Determination of the pressure at which BaZrAl2O6 (P2_1/c) attains a given lattice parameter c

The question to be answered is at which pressure the lattice parameter c of BaZrAl2O6 (P2_1/c) reaches 10.37 Å, within 0.01 Å. It is answered by calculations with PBEsol in VASP 6.6.1. It is assumed that runs are possible at 0, 2.5, 5 and 10 GPa and at no other settings.

The search is begun at 0 GPa, where 10.53 Å is found.
It is known that pressure usually shortens the lattice parameters. With the current value too high, the setting is therefore moved to 5 GPa, and 10.44 Å is obtained.
From a linear estimate based on the last two results, the target should be reached near 8.9 GPa. The run is therefore made at 10 GPa, the closest setting available, and 10.37 Å is obtained.
Since this lies within the tolerance, no further run is needed.